Using AM05 in VASP, we determine the biaxial strain in the (001) plane at which Hf2NiPtSi4 (Pm) attains an in-plane stress of −1.8 GPa, to within 0.4 GPa. We compute this quantity only at -1.5, -0.75, +0.75 and +1.5 %.

A first calculation at −1.5 % gives −3.8 GPa. So far the value is too low. The known trend that more stretching needs more tensile stress points toward −0.75 %, and the run there produces −1.9 GPa. This result lies within the tolerance, and the search ends.